Calculations with r2SCAN in VASP were used to find the pressure that brings the mean nearest-neighbour distance of Cd2AsI (P-6m2) to 2.88 Å within 0.01 Å. The computed settings are restricted to 0, 0.5, 1 and 2 GPa.

The first run, at 0 GPa, gives 2.92 Å. The result is too high. The side of the next step is fixed by the fact that pressure usually brings the atoms closer together, and the run at 1 GPa gave 2.90 Å. Drawing a straight line through the last two points places the target at about 2.00 GPa. The run at 2 GPa, the nearest available setting, gives 2.88 Å. With this result inside the tolerance, the search is complete. It required three runs.

The runs are collected below in the order in which they were made.

| pressure (GPa) | mean nearest-neighbour distance (Å) |
|---|---|
| 0 | 2.92 |
| 1 | 2.90 |
| 2 | 2.88 |